## Looking among crystals of space group Cm that contain carbon for one with a given longitudinal speed of sound

Among 10 crystals of space group Cm that contain carbon, I looked for one with a longitudinal speed of sound of 7.218 km/s (within 0.300 km/s), calculating the candidates one after another with SevenNet-0 in SevenNet. The table below lists the mean nearest-neighbour distance for each candidate, taken from earlier calculations.

\begin{tabular}{lr}
\hline
candidate & mean nearest-neighbour distance (Å) \\
\hline
ZrSiC2 & 1.99 \\
CuAg2SeC3S2N3 & 1.54 \\
TiSiC2 & 1.94 \\
Ge3SnPb3C & 2.46 \\
Si5C7 & 1.72 \\
Nb3W3C2N4 & 2.16 \\
Ge11C & 2.33 \\
NbSi7C8 & 1.90 \\
Si5Ge3PbC3 & 2.07 \\
HfSiC2 & 1.95 \\
\hline
\end{tabular}

Among crystals of space group Cm that contain carbon, earlier results indicate that a larger mean nearest-neighbour distance usually goes with a lower longitudinal speed of sound. That trend is used to guide the search. The first candidate is Ge3SnPb3C, and its longitudinal speed of sound comes out at 2.812 km/s. Being too low, this calls for a candidate with a mean nearest-neighbour distance that is smaller. ZrSiC2, at 1.99 Å, gives 7.340 km/s. That matches the target of 7.218 km/s, and the search ends after two runs.